This entry determines the biaxial strain in its plane at which the mean nearest-neighbour distance of InBiSb2Te6 (single layer) reaches 2.967 Å, within 0.001 Å, using PBEsol calculations in GPAW. Calculations are available only at the following settings: -1.2, 0, +1.2 and +2.4 %.

The search begins at 0 %, with a result of 2.976 Å. It is known that stretching a crystal usually moves its atoms apart. With the current value too high, the next run uses -1.2 % and yields 2.967 Å. That result meets the target of 2.967 Å within the tolerance, so no further runs are needed.